Target: a shear modulus of 22.10 GPa for SrF2 (fluorite), within 0.70 GPa. Variable: share of Sr replaced by Ba. Method: PET-OMAD-S in UPET. For this search, runs are limited to 0, 25, 50, 75 and 100 %.

Run 1 is made at 0 %. Result: 35.48 GPa. The first run used the outermost setting and gave a value that is too high. Only settings on one side remain, so the next run uses 50 %. It gives 26.82 GPa. The last two runs define a straight line that meets the target at about 77 %. At 75 %, the nearest setting available, the result is 24.05 GPa. By a linear estimate through the last two points, the target lies at about 93 %. The next run uses 100 % and yields 22.17 GPa. The result matches 22.10 GPa within the tolerance. The search ends here.

All runs are collected in the following table in chronological order.

| share replaced (%) | shear modulus (GPa) |
|---|---|
| 0 | 35.48 |
| 50 | 26.82 |
| 75 | 24.05 |
| 100 | 22.17 |